# Target volume per atom for NiIr4 (R-3m): search over share of Ir replaced by Pt

Calculations with SevenNet-l3i5 in SevenNet 0.13.0 are used to determine the share of Ir replaced by Pt at which the volume per atom of NiIr4 (R-3m) equals 14.34 Å³, within 0.03 Å³. Runs can be performed at 0, 37.5, 50, 87.5 and 100 %, and at no other setting.

Run 1 is made at 50 % and gives 14.42 Å³.

The value is too high. One run does not indicate the direction, so a second run follows at 87.5 %, giving 14.74 Å³.

A straight line through the last two runs reaches the target at about 41 %. The nearest available setting is 37.5 %, which gives 14.32 Å³.

This is within the tolerance, and the search was stopped after three runs.

Table of all runs, listed in the order in which they were carried out:

```
share replaced (%)  volume per atom (Å³)
50                                 14.42
87.5                               14.74
37.5                               14.32
```